The aim is to determine at which pressure the lattice parameter a of In3Au2Pd (R3m) reaches 4.475 Å, within 0.006 Å. This is addressed with calculations at the PBE level in the unnamed code. Calculations are available only at 0, 2, 4 and 8 GPa.

The search begins at 0 GPa, where the result is 4.596 Å. Because pressure usually shortens the lattice parameters, a value that is too high points to 4 GPa as the next setting. This run gives 4.527 Å. On a linear estimate from the last two points, the target would be met at about 7.0 GPa. A run at 8 GPa, the nearest setting available, gives 4.474 Å. This is within the tolerance of the target, and the search ends here.